Among 13 crystals that contain magnesium, we seek one with a density of 4.59 g/cm³, allowing a deviation of 0.10 g/cm³. Each candidate is calculated separately with PET-MAD-S 1.6, using UPET. The table below gives the mean atomic mass of each candidate, which was already known before the search began.

| candidate | mean atomic mass (u) |
|---|---|
| Mg3Te2Se (C2/m) | 68 |
| MgIn3 (Cu3Au type) | 92 |
| MgZn2CdS4 (P-42m) | 49 |
| MgCdSe2 (P3m1) | 74 |
| MgCdPF (P-6m2) | 47 |
| Mg4TiN4 (P-43m) | 22 |
| MgPdTe4 (P2_1/c) | 107 |
| Mg4ClF7 (Pm) | 22 |
| MgCdO2 (P4/mmm) | 42 |
| Mg5ZnO6 (P31m) | 24 |
| MgAgN (Pnma) | 49 |
| Mg3Hg2SeS4 (R3m) | 68 |
| Mg3H3N (Pm-3m) | 13 |

In earlier results for crystals that contain magnesium, a higher density mostly appears together with a higher mean atomic mass, and the search used this relation to decide which candidates to calculate.

Calculating Mg3H3N first yields a density of 2.05 g/cm³. That result is too low, so the next candidate is a crystal with a higher mean atomic mass: Mg3Te2Se, whose mean atomic mass is 68 u. It gives 4.63 g/cm³. This crystal is the one that was looked for, and the search stopped here.